What pressure brings ZnCu2GeSe4 (I-42m) to the wanted lattice parameter a

Problem: find the pressure for which the lattice parameter a of ZnCu2GeSe4 (I-42m) is 5.47 Å, within 0.01 Å. Method: calculations with PBEsol, carried out in GPAW 26.7.0. Keep in mind that the crystal can be computed at 0, 2, 4 and 6 GPa only.

A first run is made at 6 GPa, and it gives 5.43 Å. It is known that pressure usually shortens the lattice parameters. Since the value so far is too low, this points the search toward 2 GPa, and that setting gives 5.51 Å.

From a straight line through the two latest points, the target should be near 4.0 GPa. At 4 GPa, the nearest possible setting, we get 5.47 Å. That result is close enough to 5.47 Å, and the search stops after three runs.